The aim is a band gap of 2.157 eV for Hf2GeN4 (I-42d), within 0.008 eV, and the strain along [001] under uniaxial stress needed for it is determined by calculation (r2SCAN, the unnamed code). The choice of setting is confined to -2.4, -1.2, 0, +1.2 and +2.4 %, as runs cannot be performed anywhere else.

A first run was made at −2.4 %, giving 2.024 eV. Since the first run, at an extreme setting, gave a value that was too low, the settings on one side only are left. The next run is made with 0 %, giving 2.111 eV. According to a straight line through the last two points, the target lies at about +1.3 %. A run at the nearest setting, +1.2 %, yielded 2.152 eV. This agrees with the target of 2.157 eV within the tolerance. The search is therefore completed, after three runs.

For reference, the runs are tabulated below in the sequence in which they were performed.

```
strain (%)	band gap (eV)
-2.4	2.024
0	2.111
1.2	2.152
```